**Finding the pressure that gives BaSnO3 (cubic perovskite) a wanted minimum direct gap**

The question here concerns BaSnO3 (cubic perovskite): what pressure brings its minimum direct gap to 2.7 eV, give or take 0.1 eV? Calculations with PW91, carried out in Elk, provide the answer. Before these calculations, the crystal structures had been relaxed with a different method, namely PBEsol. A run is possible at each of 0, 5, 10 and 20 GPa, and these are the only settings we can use.

The search opens with a run at 0 GPa, and the result is 1.3 eV.

An extreme setting was used for the first run, and the value it produced is too low. This leaves settings on one side only, and the natural next step is 10 GPa. That run gives 2.0 eV.

Drawing a straight line through the two latest results, we expect the target near 20.0 GPa. We therefore run at 20 GPa, the closest setting available, and obtain 2.6 eV.

That is within the tolerance around the target of 2.7 eV, which brings the search to an end.